From 14 crystals that contain arsenic, a crystal is to be identified whose Young's modulus is 70.6 GPa, within 2.0 GPa. The Young's modulus is obtained one candidate at a time from PET-OMAD-S+D3(BJ) calculations in UPET. The table below lists the mean nearest-neighbour distance of each candidate, as obtained in earlier calculations.

```
candidate	mean nearest-neighbour distance (Å)
B2AsN (P-4m2)	1.7635
AlGaIn4As6 (P3m1)	2.5204
SrCaAsBr (P4/mmm)	2.9933
Ga2In3As5 (Imm2)	2.4857
Al5AsP4 (I-4)	2.3564
In2AsP (P3m1)	2.5464
Al2AsP (P3m1)	2.3745
Al7Sb2As5 (R3m)	2.4679
In3AsP2 (Imm2)	2.5341
GaInAs2 (Pmm2)	2.4832
AlIn4Sb3As2 (R3m)	2.6617
Al3In2As4P (Imm2)	2.4509
Al5As2P3 (I-4m2)	2.3722
Al2In4B2Sb3As5 (P1)	2.3454
```

Among crystals that contain arsenic, the Young's modulus has in earlier results mostly fallen as the mean nearest-neighbour distance rises, and the search is guided accordingly.

The first candidate is GaInAs2, whose Young's modulus comes out as 76.9 GPa.

The value is too high. Taking AlGaIn4As6 next, whose mean nearest-neighbour distance is 2.5204 Å and thus larger, gives 71.2 GPa.

The result matches the target of 70.6 GPa within the tolerance, so this crystal is the one looked for, found after two runs.